Using SCAN in VASP, calculate the volume per atom of 12 crystals of space group P-3m1 one by one until one comes to 12.208 Å³ within 0.700 Å³.

Each candidate's mean atomic mass, known beforehand, is listed below.

| candidate | mean atomic mass (u) |
|---|---|
| ReW2O9 | 58 |
| MgBe2As2 | 38 |
| Sr2CaTe3 | 100 |
| CsInMo2O8 | 47 |
| Sn3Te2Se | 115 |
| Al2GaInO6 | 33 |
| Ga3Ni2 | 65 |
| Sr2CaS3 | 52 |
| NiCu2Ag | 73 |
| Li2InRhO4 | 37 |
| Sr2CaSe3 | 75 |
| Sr2CaO3 | 44 |

For crystals of space group P-3m1, a higher mean atomic mass has mostly gone with a larger volume per atom in earlier results. This guides the choice here. Run 1: Sr2CaTe3, with a volume per atom of 35.886 Å³. Since the last result is too high, tried Al2GaInO6 (a lower mean atomic mass, 33 u) and got 10.137 Å³. A straight line through the last two results puts the target at a mean atomic mass of about 38 u. Nearest of those left is MgBe2As2, at 38 u, and it gives 15.780 Å³. From a linear estimate the target should lie at a mean atomic mass of about 35 u. The nearest candidate still untried is Li2InRhO4, at 37 u, which gives 12.517 Å³. Match found: this is the crystal that was looked for. Search closed.